We are looking among 11 films with (11-20) faces for one with a surface energy of 0.706 J/m², give or take 0.070 J/m². Candidates are calculated one by one with PBE in VASP 6.6.1.

The mean nearest-neighbour distance for each candidate is already known from earlier calculations:

| candidate | crystal structure | film | mean nearest-neighbour distance (Å) |
|---|---|---|---|
| TiWN(11-20) | P3m1 | 7.5 Å | 2.04 |
| K4NaCl5(11-20) | R-3m | 8.8 Å | 2.98 |
| Sn3TeSe2(11-20) | P-3m1 | 8.7 Å | 2.83 |
| Al4GaSb5(11-20) | R3m | 8.8 Å | 2.68 |
| Cu(11-20) | hcp | 6.4 Å | 2.49 |
| MgZnTe2(11-20) | P3m1 | 4.5 Å | 2.66 |
| Cu2Pt(11-20) | CdI2 type | 6.7 Å | 2.52 |
| NiPt(11-20) | R-3m | 8.1 Å | 2.55 |
| SrAlCdSi2(11-20) | P3m1 | 8.6 Å | 2.67 |
| Y2SeO2(11-20) | P-3m1 | 7.7 Å | 2.33 |
| La2ZnP2Te(11-20) | P-6m2 | 4.6 Å | 2.55 |

Earlier results for films with (11-20) faces show that a larger mean nearest-neighbour distance mostly goes with a lower surface energy. We use that to guide the choice.

1. First up is Cu(11-20), with a surface energy of 1.516 J/m².
2. The result is above target, so a larger mean nearest-neighbour distance is called for. SrAlCdSi2(11-20) has 2.67 Å and comes out at 0.723 J/m².

That matches the target of 0.706 J/m², and the search ends with this crystal.